Using PET-OMAD-S in UPET, we calculate the Young's modulus of 12 crystals that contain oxygen one by one until a value of 61 GPa, within 7 GPa, is found. As a starting point, earlier calculations supply the volume per atom of each candidate, summarised below.

| candidate | structure | volume per atom (Å³) |
|---|---|---|
| Mg2VInO6 | Cc | 11.893 |
| Li2NbVO6 | R-3 | 9.806 |
| K2HgO2 | I4/mmm | 20.966 |
| V2O3 | R-3m | 18.038 |
| ZnO | rock salt | 9.714 |
| VWO4 | Cmmm | 10.268 |
| LiAlW2O8 | P2 | 10.256 |
| Nb2PNO | P2/m | 17.234 |
| Ni3O2 | R-3m | 10.851 |
| YAuO2 | P6_3/mmc | 16.142 |
| Zn4SeO3 | P-43m | 13.944 |
| MgZnW2O8 | P2 | 10.955 |

Among crystals that contain oxygen, a larger volume per atom mostly goes with a lower Young's modulus, as earlier results show. This tells us which candidates to try first. The first candidate is Mg2VInO6. Its Young's modulus is 89 GPa. To bring the value down, the next candidate is Zn4SeO3, with a larger volume per atom, namely 13.944 Å³. Its result is 76 GPa. From a straight line through the two latest results, the target should be near a volume per atom of 16.311 Å³. The nearest candidate left is YAuO2, at 16.142 Å³, with a result of 139 GPa. Here the rule of thumb fails, since YAuO2 lies further from the target than before. Other factors besides the volume per atom play a part, and the search continues. We are above the target, so a crystal with a larger volume per atom comes next. For K2HgO2, with 20.966 Å³, the value is 38 GPa. We are below the target, so a crystal with a smaller volume per atom comes next. For V2O3, with 18.038 Å³, the value is 63 GPa. This value lies within the tolerance of the target, so this crystal is the one we were looking for.